A hunt through films with (11-20) faces for a target ionisation energy

We are looking for a crystal with an ionisation energy of 5.07 eV, within 0.07 eV, among 12 films with (11-20) faces. The ionisation energy of each candidate is calculated with r2SCAN in VASP, one by one. These calculations start from structures that had already been relaxed with another method, PBEsol. Earlier calculations already give the band gap of each candidate, as listed below.

| candidate | crystal structure | film | band gap (eV) |
|---|---|---|---|
| GaInSbP(11-20) | P3m1 | 8.4 Å | 1.155 |
| NiP2O6(11-20) | P-31m | 9.0 Å | 2.383 |
| MgCdSeS(11-20) | R3m | 8.3 Å | 2.654 |
| Mg3TeSeS(11-20) | P3m1 | 4.2 Å | 3.541 |
| K4HgP2(11-20) | R-3m | 14.0 Å | 0.859 |
| B4PN3(11-20) | P3m1 | 4.0 Å | 0.529 |
| Zn3CdHgS5(11-20) | R3m | 3.9 Å | 2.505 |
| In2SbP(11-20) | P3m1 | 6.6 Å | 0.892 |
| Ga5SbAs4(11-20) | R3m | 6.1 Å | 0.370 |
| Sn2TeS(11-20) | R-3m | 8.5 Å | 0.798 |
| HgGeSb2(11-20) | R3m | 4.5 Å | 0.556 |
| ZnCdO2(11-20) | – | 8 Å, Cd at the surface | 1.099 |

For films with (11-20) faces, earlier results show that band gap and ionisation energy tend to rise together: a larger band gap mostly means a higher ionisation energy. We use this to pick the next candidate.

First up is Mg3TeSeS(11-20), and its ionisation energy is 6.43 eV. The value lies above the target. A crystal with a smaller band gap should help, so NiP2O6(11-20) (2.383 eV) is next, giving 7.79 eV. Contrary to the rule of thumb, NiP2O6(11-20) takes us further from the target. The band gap is clearly not the whole story, but the search continues. Since the result is too high, Ga5SbAs4(11-20) is chosen next for its smaller band gap of 0.370 eV. Its calculated value is 5.11 eV. This is the crystal we were looking for.